Among 12 crystals of space group F-43m, one with a minimum direct gap of 5.155 eV is wanted, to within 0.200 eV. The minimum direct gap is obtained for each candidate in turn with r2SCAN, using the unnamed plane-wave code.

For each candidate, the mean nearest-neighbour distance is already known from previous calculations and is tabulated below.

| candidate | mean nearest-neighbour distance (Å) |
|---|---|
| K2ScBO4 | 1.976 |
| BaLiBiTeO6 | 2.113 |
| BaLiLuTeO6 | 2.094 |
| ZnSO4 | 1.539 |
| SnSiO4 | 1.657 |
| CaSO4 | 1.594 |
| BaSrHfTiO6 | 2.160 |
| HfTiO4 | 1.830 |
| Al5CuSe8 | 2.439 |
| CsCuMoS4 | 2.479 |
| CsLiWO4 | 2.038 |
| SrLaAgTeO6 | 2.147 |

The choice is guided by earlier results for crystals of space group F-43m: within that group, those with a larger mean nearest-neighbour distance mostly show a smaller minimum direct gap.

The first candidate is CsCuMoS4, with a minimum direct gap of 1.680 eV.

That falls short, so the next candidate is HfTiO4, with a smaller mean nearest-neighbour distance of 1.830 Å. The calculation gives 4.590 eV.

The last two results, taken on a straight line, point to a mean nearest-neighbour distance of about 1.704 Å. Of those still untried, SnSiO4 (1.657 Å) lies closest, and it gives 3.754 eV.

With SnSiO4 the result moves the wrong way, so the mean nearest-neighbour distance is only a rough guide. The search continues from here. Since the result falls short of the target, ZnSO4 is chosen next for its smaller mean nearest-neighbour distance of 1.539 Å. Its value is 5.271 eV.

This is the crystal sought, as its value is close enough to 5.155 eV.